### Finding a crystal with the wanted minimum direct gap among crystals that contain aluminium

This page records a search among 8 crystals that contain aluminium for a minimum direct gap of 1.57 eV (tolerance 0.10 eV). Calculations were done one by one with PBE in VASP.

The mean nearest-neighbour distance of each candidate is already known from earlier calculations, and I list it in the table below.

```
candidate    structure  mean nearest-neighbour distance (Å)
Sc2Al2InN5        R-3m                                2.166
AlInCu2O4         P2/m                                1.910
Al5SbAs2P2       I-4m2                                2.466
AlGa2SbP2           Cm                                2.429
Al2Cu2TeSe3         C2                                2.458
LiAlO2            Cmmm                                1.823
YAl2In2N5           Cm                                1.998
LaAl2SbO6           R3                                1.986
```

For crystals that contain aluminium, earlier results point to a pattern: a larger mean nearest-neighbour distance usually comes with a smaller minimum direct gap. That is what I went by here.

For LaAl2SbO6, the first one I calculated, the minimum direct gap is 3.38 eV. To bring the value down I chose AlGa2SbP2, with a larger mean nearest-neighbour distance (2.429 Å). It gives 0.83 eV. Too low. I moved to Sc2Al2InN5, whose mean nearest-neighbour distance is smaller at 2.166 Å, and got 1.71 eV. After three runs, the search ends without a match. Going by the results so far and the rule I used to pick candidates, the crystal I am after should have a mean nearest-neighbour distance between 2.166 Å and 2.429 Å, but none of the untried candidates falls in that range. The closest I got was Sc2Al2InN5, at 1.71 eV.